The task is to identify, among 10 crystals of space group P-6m2, a crystal whose mean nearest-neighbour distance equals 2.437 Å within 0.030 Å. Calculations are performed with PET-OMat-S in UPET 0.3.1 for one candidate at a time. To guide the search, we use the mean atomic mass, which is known for each candidate and is shown below.

\begin{tabular}{lr}
\hline
candidate & mean atomic mass (u) \\
\hline
RbAl6Au4 & 94 \\
RbKSr6 & 81 \\
TiNiPd2Ge2 & 77 \\
ScGa3N4 & 39 \\
Mn6AlSn & 59 \\
Ni2CuPt & 94 \\
Al3Ni2Cu3 & 49 \\
InCu2Sn & 90 \\
NbCr4MoC6 & 39 \\
Y8BiSb3S6 & 82 \\
\hline
\end{tabular}

The choice of candidate follows a trend seen in earlier results for crystals of space group P-6m2: where the mean atomic mass is higher, the mean nearest-neighbour distance is mostly larger as well. For Y8BiSb3S6, with which the search opens, the result is 2.824 Å. The result is above the target, so we continue with TiNiPd2Ge2, a candidate with a lower mean atomic mass (77 u), and obtain 2.574 Å. This is too high, so the next candidate should have a lower mean atomic mass. We choose Mn6AlSn, whose mean atomic mass is 59 u, and obtain 2.548 Å. Because the last result is too high, we move to Al3Ni2Cu3, whose mean atomic mass of 49 u is lower. The calculation yields 2.389 Å. In total, four runs were carried out, and the search ends without locating the wanted crystal. From the trend in the results and the guiding rule, its mean atomic mass ought to lie between 49 u and 59 u, but the remaining candidates all fall outside this window. The nearest value found belongs to Al3Ni2Cu3 and amounts to 2.389 Å.